At which biaxial strain in the (100) plane does the mean nearest-neighbour distance of SiGe (Pmma) come to 2.405 Å, within 0.003 Å? Calculations with MACE-MPA-0 in MACE 0.3.16 are used to answer this. Calculations are available only at the following settings: -2.4, -1.2, 0, +1.2 and +2.4 %.

A first calculation at 0 % gives 2.394 Å.

It is known that stretching a crystal usually moves its atoms apart. As the value was too low, the search moved to +2.4 %, and the result was 2.421 Å.

A straight line through the last two runs reaches the target at about +1.0 %. The nearest available setting is +1.2 %, which gives 2.407 Å.

The result agrees with the target of 2.405 Å within the tolerance, so no further runs were made.